A chosen minimum direct gap sought among crystals that contain arsenic

Target: a minimum direct gap of 0.8 eV within 0.1 eV, among 8 crystals that contain arsenic. Each candidate is calculated in turn with G0W0@PBE in VASP. Geometries come from a relaxation with LDA. Known mean atomic mass of each candidate:

```
candidate    structure  mean atomic mass (u)
MgBe2As2         P-3m1                 38.43
LaAsO4        I4_1/amd                 46.30
GaAs       zinc blende                 72.32
Al2AsP           P-4m2                 39.96
AlGa2As3          P3m1                 65.20
LiBeAs          P4/nmm                 30.29
Ga2AsP           P-4m2                 61.34
In2AsP           P-4m2                 83.88
```

Previous results for crystals that contain arsenic mostly pair a higher mean atomic mass with a smaller minimum direct gap, and candidates are chosen accordingly.

For GaAs, the first candidate, minimum direct gap is 1.6 eV. The result is too high, which points to a higher mean atomic mass. The next candidate is therefore In2AsP, with a mean atomic mass of 83.88 u, and it gives 0.8 eV. This crystal is the one looked for, and the search ends here.